Goal: find the pressure at which Ba2TiSnO6 (Fm-3m) has a density of 6.95 g/cm³, within 0.02 g/cm³. We use r2SCAN calculations in VASP 6.6.1. Values are available at 0, 3, 6 and 9 GPa. Other settings have no entries.

At 6 GPa, the first run gives 6.86 g/cm³. The last value was too low. It is known that pressure raises the density. The next run therefore uses 9 GPa, and the result is 6.96 g/cm³. This is close enough to 6.95 g/cm³. The search is complete.